Searching among point defects in crystals that contain zirconium for a target change in volume per atom

The search covers 11 point defects in crystals that contain zirconium, looking for a change in volume per atom of −0.860 % within 0.090 %. I calculated the change in volume per atom for one candidate at a time, with PBE+D3(BJ) in GPAW. We already have the distance to the site's neighbours of each candidate from previous calculations. They are:

| candidate | crystal structure | defect | mean distance to neighbours (Å) |
|---|---|---|---|
| ZrTiTe2Se2 | Pm | P-doped, cell of 24 atoms | 2.45 |
| ZrHfSnSe6 | P3m1 | Br-doped, cell of 36 atoms | 2.88 |
| ZrHfTiSe6 | P3m1 | Lu-doped, cell of 36 atoms | 2.73 |
| ZrHfSeS3 | P3m1 | As-doped, cell of 24 atoms | 2.69 |
| ZrHfSe4 | P-3m1 | I-doped, cell of 36 atoms | 2.98 |
| ZrSe2 | CdI2 type | 11.1% In, +1% biaxial strain in the (0001) plane | 2.77 |
| ZrSeS | P3m1 | Sb-doped, cell of 27 atoms | 2.96 |
| ZrTi2S6 | P-3m1 | V-doped, cell of 36 atoms | 2.39 |
| ZrSnSeS3 | P3m1 | Bi-doped, cell of 24 atoms | 2.71 |
| ZrSnS4 | P3m1 | In-doped, cell of 24 atoms | 2.61 |
| ZrSn4Se2S8 | P3m1 | 8.33% Bi | 2.78 |

Earlier results for point defects in crystals that contain zirconium show that those with a larger distance to the site's neighbours mostly have a larger change in volume per atom. That gives a sensible way to choose which candidate to try.

The search begins with V-doped ZrTi2S6. Its change in volume per atom is −2.867 %.

That is too low, so the next candidate should have a larger distance to the site's neighbours: As-doped ZrHfSeS3, with a distance to the site's neighbours of 2.69 Å. It gives −1.244 %.

Drawing a straight line through the last two points, the target should lie near a distance to the site's neighbours of 2.76 Å. The closest remaining candidate is ZrSe2 with 11.1% In at 2.77 Å, which gives −0.905 %.

This is close enough to the target of −0.860 %, so the search ends here, after three runs.